The goal here is to find, among 10 crystals that contain titanium, one with a density of 5.574 g/cm³, within 0.100 g/cm³. Candidates were calculated one after another with CHGNet 0.3.0 in the chgnet package. The candidates are listed below together with their mean atomic mass, which was already available.

```
candidate       structure  mean atomic mass (u)
HfTiSi2            P2_1/c                  70.6
BaSrCa2Ti4O12      I4/mmm                  34.4
RbLaTiO4             I4mm                  48.0
HfTi2WO8             Cmmm                  48.8
Zr2HfTiO8              P1                  44.7
Sr2TiRuO6          P4/mmm                  42.0
LaTiNO2        I2_12_12_1                  46.6
TiFe2O5              Cmcm                  29.9
HfTi2Nb3C5N            Cm                  52.3
Ti3VO8               Immm                  26.9
```

Earlier results for crystals that contain titanium show that those with a higher mean atomic mass mostly have a higher density. This guides the choice of the next candidate.

1. Starting with HfTiSi2, the calculated density is 7.274 g/cm³.
2. Since the value is too high, the next candidate should have a lower mean atomic mass. That is HfTi2WO8, at 48.8 u, and it yields 6.969 g/cm³.
3. Too high, so we looked for a lower mean atomic mass. The choice is TiFe2O5, whose mean atomic mass is 29.9 u, and the result is 4.205 g/cm³.
4. A straight line through the last two results puts the target at a mean atomic mass of about 39.3 u. Of the crystals left, Sr2TiRuO6 comes nearest (42.0 u), and it gives 5.610 g/cm³.

This crystal is the one we were looking for, so the search stops here.